Here we search 11 crystals of space group Pm for an effective hole mass of 1.3 mₑ, allowing 0.1 mₑ either way. Every calculation is an LDA run in CP2K 2026.2, made for one candidate before moving on. For each candidate the band gap has been calculated before, and the values are listed in the table.

| candidate | band gap (eV) |
|---|---|
| Sc2GaBN4 | 1.8 |
| Al4AsP3 | 0.4 |
| ZnCd2HgTe4 | 0.4 |
| ZrSi3Ge2N8 | 2.5 |
| Al2GaBN4 | 4.0 |
| Si2Ge3SnN8 | 2.7 |
| Si3GeC2N8 | 1.9 |
| Si7SnC8 | 1.7 |
| Al4TeSeS2 | 1.5 |
| Sc3SbTe3Se3 | 0.6 |
| Al2Ga2SbP3 | 0.5 |

For crystals of space group Pm, earlier results indicate that the effective hole mass is mostly larger where the band gap is larger. We let this steer the search.

1. For the first candidate, Al4TeSeS2, we obtain an effective hole mass of 0.7 mₑ.
2. That is too low, so we turn to a crystal with a larger band gap: ZrSi3Ge2N8, whose band gap is 2.5 eV. It gives 1.2 mₑ.

This is the crystal we were looking for, so the search ends here.